Calculations with MACE-MPA-0 in MACE were used to find the biaxial strain in the (001) plane at which Ti2PdIrSi4 (Pm) has a mean nearest-neighbour distance of 2.4293 Å, within 0.0020 Å. No setting other than -3, -1.5, 0, +1.5 and +3 % is accessible to the calculations.

We started at 0 % and obtained 2.4556 Å. So far the result is too high. It is known that stretching a crystal usually moves its atoms apart. The search therefore moves to -1.5 %. There the value is 2.4421 Å. Drawing a straight line through the last two results gives about -2.9 % for the target. The closest setting available, -3 %, gave 2.4304 Å. The run at -3 % gave 2.4304 Å, which meets the target of 2.4293 Å. The search took three runs.